### Biaxial strain in the (001) plane required for a given minimum direct gap of Si3Ge3N8 (Cc)

This search looks for the biaxial strain in the (001) plane that gives Si3Ge3N8 (Cc) a minimum direct gap of 2.735 eV, allowing 0.040 eV. All runs are done in GPAW with LDA. All calculations start from structures relaxed earlier with PBE. Only the settings -1.2, 0, +1.2 and +2.4 % are accessible to the calculations.

At 0 %, the first calculation yields 3.295 eV.

Above target. To find the direction, the next run is made at −1.2 %, which gives 3.514 eV.

A straight line through the two latest results gives about +3.1 %. The nearest setting that can be used is +2.4 %. It gives 2.719 eV.

The value is within the tolerance. The search ends.